At what biaxial strain in the (001) plane does the density of GaIn3Se4 (I-42m) reach 6.133 g/cm³, within 0.007 g/cm³? Calculations with LDA in the unnamed plane-wave code answer this. The settings that can be computed are -0.5, 0, +0.5 and +1 %.

First run: 6.179 g/cm³ at 0 %. A value that is too high calls for a change of setting. It is known that stretching a crystal usually lowers its density. This points to +1 %. With +1 %, the value is 6.089 g/cm³. The next setting comes from a straight line through the last two runs, which gives about +0.51 %. The nearest available choice is +0.5 %. The run there gives 6.134 g/cm³. The search ends here, after three runs. The result is within the tolerance.

The complete set of runs is tabulated here in sequence.

| strain (%) | density (g/cm³) |
|---|---|
| 0 | 6.179 |
| 1 | 6.089 |
| 0.5 | 6.134 |